At which biaxial strain in the (0001) plane does YScGaN3 (P3m1) reach a density of 5.88 g/cm³, within 0.01 g/cm³? Runs with PET-MAD-S 1.6 in UPET answer this. We can compute at -2.25, -1.5, -0.75 and 0 %, and at no setting in between.

Starting at 0 %: 5.80 g/cm³. Current result: too low. Because stretching a crystal usually lowers its density, −1.5 % is the setting to try next. The run gives 5.94 g/cm³. A straight line through the last two runs reaches the target near −0.86 %. Nearest available setting −0.75 % gives 5.87 g/cm³. This is within tolerance of the target, so the search ends.